Of 12 films that contain sodium, I want the one whose ionisation energy is 4.8 eV, within 0.2 eV. Calculations with r2SCAN in GPAW 26.7.0 are done for one candidate at a time.

The band gap of each candidate is known from earlier calculations and is listed below.

| candidate | crystal structure | film | band gap (eV) |
|---|---|---|---|
| Na2S(111) | antifluorite | 15.1 Å | 3.0 |
| CsNa2Bi(110) | Heusler | 5.7 Å | 0.4 |
| Na3Sb(110) | Fm-3m | 5.3 Å | 0.6 |
| Na3In2CoO6(010) | C2/m | 14.1 Å | 1.1 |
| NaMoO3F(010) | P2_1/m | 7.4 Å | 3.5 |
| NaH(001) | rock salt | 16.8 Å | 3.8 |
| NaTaN2(11-20) | R-3m | 9.3 Å | 1.9 |
| NaHO(010) | P2_1/m | 6.8 Å | 3.3 |
| NaYS2(11-20) | R-3m | 7.9 Å | 2.8 |
| NaBF4(001) | Cmcm | 3.4 Å | 8.5 |
| Na2PtC2(11-20) | P-3m1 | 6.8 Å | 0.2 |
| NaInSe2(11-20) | R-3m | 9.9 Å | 1.4 |

The choice is guided by earlier results for films that contain sodium. In these, crystals with a larger band gap mostly also have a higher ionisation energy.

1. NaTaN2(11-20) is calculated first and gives 4.0 eV.
2. Too low, so I pick Na2S(111), whose band gap is larger at 3.0 eV. Its result is 4.2 eV.
3. Since the value is too low, a larger band gap is needed. NaMoO3F(010) has 3.5 eV and gives 8.5 eV.
4. A straight line through the last two results puts the target at a band gap of about 3.1 eV. Of those left, NaHO(010) comes nearest (3.3 eV). It gives 4.4 eV.

Summary after four runs: the search found no crystal. With 4.8 eV as the target, the search rule and the results in hand place the wanted band gap between 3.3 eV and 3.5 eV, and no remaining candidate has a value there. The closest result was 4.4 eV, for NaHO(010).